For GeTe (single layer), find the biaxial strain in its plane at which the ionisation energy comes to 4.01 eV within 0.01 eV. Each run is a calculation with PBE+SOC in VASP 6.6.1. The crystal structures were relaxed beforehand with another method, PBEsol. Only the following settings are available: -1, -0.5, 0, +0.5 and +1 %.

Run one is made at 0 % and gives 3.94 eV.

One run cannot tell which way raises the value, so the next is at -0.5 %. It gives 3.86 eV.

By a linear estimate from the last two runs, the target lies near +0.44 %. The closest setting available, +0.5 %, gives 4.01 eV.

Since this lies within the tolerance of the target value, no further runs are needed.

Below is a summary of all runs, kept in the order in which they were performed.

```
strain (%)  ionisation energy (eV)
0                             3.94
-0.5                          3.86
0.5                           4.01
```